Which thickness of a film with (010) faces gives FeNiB2 (P2_1/m) the surface energy we want?

At which thickness of a film with (010) faces does the surface energy of FeNiB2 (P2_1/m) reach 2.46 J/m², within 0.01 J/m²? I answer this with MACE-MPA-0 calculations in MACE. For this exercise, runs are possible at 4.5, 6, 7.5 and 9 Å only.

I start at 6 Å and get 2.52 J/m².

Too high, but from one point I do not know which way to move. A second run at 4.5 Å gives 2.46 J/m². That is close enough to 2.46 J/m², and the search ends.